Adjustment of strain along [0001] under uniaxial stress to obtain a given minimum direct gap in RbLuSe2 (R-3m)

Calculations with PBE in GPAW are used to identify the strain along [0001] under uniaxial stress that brings the minimum direct gap of RbLuSe2 (R-3m) to 2.68 eV, within 0.03 eV. For this purpose, computations are limited to the values -3, -1.5, 0, +1.5 and +3 %.

At 0 %, the first run produces a value of 2.54 eV. The result lies below the target. Since one run alone does not show which way to go, a further calculation follows at +3 %. It yields 2.22 eV. A straight line fitted to the last two values meets the target at approximately -1.3 %. The run at -1.5 %, the setting closest to this estimate, returns 2.67 eV. This agrees with the target within the tolerance, so no further calculation is required.